# Locating the share of Sb replaced by As at which InAlSb2 (P-4m2) reaches a target lattice parameter c

Search over share of Sb replaced by As for InAlSb2 (P-4m2). Goal: lattice parameter c 6.0700 Å ± 0.0200 Å. Each run uses PBE in VASP. Runs are available only at 0, 25, 50, 75 and 100 %.

First run, at 25 %: 6.3084 Å. The value is too high, and one run does not show the direction. A second run at 50 % gives 6.2033 Å. A straight line through the last two runs reaches the target at about 82 %. The nearest available setting, 75 %, gives 6.0720 Å. The result lies within tolerance. Total: three runs.